At what share of Na replaced by K does the maximum zone-centre vibration frequency of NaMgSb (P4/nmm) come to 275.31 cm⁻¹? A result within 0.90 cm⁻¹ is accepted, and each run is made with PBEsol in VASP. Calculations can be carried out at the following settings only: 0, 25, 75 and 100 %.

A starting value of 285.10 cm⁻¹ is obtained at 25 %. This is too high, and from a single run the direction of the next step cannot be known. A second run is therefore made at 0 %, giving 287.25 cm⁻¹.

Since the previous step was in the wrong direction, 75 % is tried next. The result is 275.49 cm⁻¹. This is within the tolerance, and the search is ended.

A summary of all runs is given in the following table, arranged in the order in which they were made.

\begin{tabular}{lr}
\hline
share replaced (\%) & max. vibration at Γ (cm⁻¹) \\
\hline
25 & 285.10 \\
0 & 287.25 \\
75 & 275.49 \\
\hline
\end{tabular}